Among 13 crystals that contain indium, the aim is to find one whose effective electron mass equals 0.328 mₑ to within 0.020 mₑ. Candidates are calculated one after another with r2SCAN in VASP.

Earlier calculations provide the band gap for all candidates. These values are collected below.

```
candidate           band gap (eV)
In2Cu2TeS3 (C2)              0.36
Sc2Ga2InN5 (Immm)            1.66
ScInAg2S4 (P222_1)           1.68
In2CdSe2S2 (C2)              1.66
GaInAg2O4 (P2/c)             0.82
MgIn4CdSe8 (F-43m)           1.06
Hf2InCuO6 (R3)               1.38
Sc2AlIn2N5 (R-3m)            1.83
GaIn3S6 (P1)                 1.65
VInO4 (I4_1/a)               2.02
InB4Sb4P (I-4)               0.88
Al3InN4 (Pm-3m)              2.72
Y5In3O12 (P1)                3.75
```

Earlier results for crystals that contain indium show that those with a larger band gap mostly have a larger effective electron mass. This guides the choice of candidates.

1. First, Sc2AlIn2N5 is calculated, giving an effective electron mass of 0.482 mₑ.
2. To bring the value down, the next candidate is Hf2InCuO6, with a smaller band gap of 1.38 eV. Its result is 0.480 mₑ.
3. The result lies above the target. The search therefore moves to InB4Sb4P, whose band gap is smaller at 0.88 eV, and obtains 0.361 mₑ.
4. A straight line through the last two results places the target at a band gap of about 0.74 eV. Of the remaining candidates, GaInAg2O4 comes closest with 0.82 eV, and it gives 0.322 mₑ.

This is the crystal that was looked for, and the search ends.